We look for the biaxial strain in the (0001) plane that brings the minimum direct gap of AlGaIn2O6 (P-6m2) to 1.900 eV, with a tolerance of 0.010 eV, using PBEsol calculations in Quantum ESPRESSO. Calculations are possible at 0, +1.2, +2.4 and +3.6 %, but not at any setting in between.

We start at 0 %, which gives 2.139 eV. At the extreme setting the value is too high. With no setting further out to try, the search has to continue on the opposite side, and +1.2 % is the next candidate. Its result is 2.050 eV. A linear estimate from the last two runs puts the target at about +3.2 %. The nearest setting we can use is +3.6 %, giving 1.901 eV. The target of 1.900 eV is met within the tolerance, and the search ends here.